## Tuning the minimum direct gap of ZnGeO3 (R-3) by thickness of a film with (10-11) faces

Goal: a minimum direct gap of 1.815 eV for ZnGeO3 (R-3), within 0.008 eV, by choice of thickness of a film with (10-11) faces. The runs are done with LDA in SIESTA. The crystal structures were relaxed with HSE06 before these calculations. The calculations can be set up for the following settings and no others: 4.1, 8.2, 12.4 and 16.5 Å.

At 4.1 Å, the first calculation yields 2.419 eV. The first result, taken at an end of the range, was too high. This leaves only one direction open. Running with 12.4 Å gives 1.799 eV. We now know the answer lies between 4.1 Å and 12.4 Å. At 8.2 Å the result is 1.819 eV. The result lies within the tolerance, and the target of 1.815 eV is met after three runs.